The question is which pressure gives HgSO4 (F-43m) a mean nearest-neighbour distance of 1.5782 Å, within a tolerance of 0.0020 Å. Each step is a calculation with PBE, carried out in VASP 6.6.1. Runs are available at 0, 2, 4, 6 and 8 GPa and at no other settings.

The search begins at 2 GPa, where the result is 1.5881 Å. It is known that pressure usually brings the atoms closer together. Since the value found so far is too high, the search shifts accordingly to 6 GPa, where the result is 1.5686 Å. A linear estimate from the last two runs points to roughly 4.0 GPa, so the next run uses the nearest available setting, 4 GPa, and yields 1.5777 Å. This result is close enough to the target of 1.5782 Å, and the search stops.